### Searching indium-doped crystals that contain silicon for a given substitution energy

The question is which of 11 indium-doped crystals that contain silicon has a substitution energy of 0.546 eV, within 0.100 eV. I calculated the substitution energy with LDA in VASP, one candidate at a time. The table below lists the distance to the site's neighbours of each candidate, as known from earlier calculations.

```
candidate,crystal structure,defect,mean distance to neighbours (Å)
SnSiO4,Cmmm,"In-doped, cell of 24 atoms",2.086
Si,I4_1/amd,"In-doped, cell of 48 atoms",2.749
SiGeSn2O8,C2/m,"In-doped, cell of 36 atoms",2.097
CoNiSi4,P4/nmm,"In-doped, cell of 48 atoms",2.459
Si2GeO6,C2,"In-doped, cell of 36 atoms",1.997
SiGe,I-4m2,"In-doped, cell of 30 atoms",2.544
SiGeO4,Cmmm,"In-doped, cell of 24 atoms",2.043
ZnSiN2,P3m1,"In-doped, cell of 36 atoms",2.067
SiC,zinc blende,"In-doped, cell of 54 atoms",2.106
TiMoSi2,Pmm2,"In-doped, cell of 32 atoms",2.826
SiGe3,P-6m2,"In-doped, cell of 32 atoms",2.533
```

What helps here is that, in earlier results for indium-doped crystals that contain silicon, a larger distance to the site's neighbours has mostly come with a lower substitution energy. So the distance to the site's neighbours can guide which one to check.

First up: In-doped Si2GeO6, with a substitution energy of 3.736 eV.

That's above the target. Next is In-doped Si, whose distance to the site's neighbours is larger at 2.749 Å, and it gives 0.607 eV.

This crystal fits 0.546 eV, which means the search is over after two runs.